The question in this section is which of 17 crystals that contain carbon has a density of 10.525 g/cm³, to within 0.400 g/cm³. The density was calculated one candidate at a time with SevenNet-0 in SevenNet. Below is a table of the candidates with their mean atomic mass, which is already known.

```
candidate	mean atomic mass (u)
HfNbC2 (R-3m)	73.85
HfWC2 (P-6m2)	96.59
Si3GeC2 (C2)	30.15
GeC (wurtzite)	42.32
SiGe5Sn3C9 (P31m)	47.53
Mo2C (Fd-3m)	67.97
TaW3C2 (P6_3/mmc)	126.08
TiCrC2 (P4/mmm)	30.97
HfSi5C6 (P3m1)	32.58
ZrSi5C6 (P3m1)	25.31
ZrTiC2 (P4/mmm)	40.78
Nb2CO (P-6m2)	53.46
Al2CS (R3m)	24.51
Sc2Al2GeC2 (R3m)	34.36
TaC (NiAs type)	96.48
TiSiC2 (Pmc2_1)	24.99
Ti2Ta2NbC5 (C2/m)	61.06
```

Among crystals that contain carbon, previous results show that the density is mostly higher where the mean atomic mass is higher, so the choice was guided by the mean atomic mass.

For the first candidate, TiSiC2, the density is 3.587 g/cm³. The value is below the target, so the next candidate has a higher mean atomic mass. This is Mo2C (67.97 u), which gives 8.858 g/cm³. Based on a straight line through the last two results, the mean atomic mass needed is about 81.56 u. The closest remaining candidate is HfNbC2 (73.85 u), giving 10.268 g/cm³. The result is within the tolerance of the target, which means this is the crystal being looked for. The search took three runs.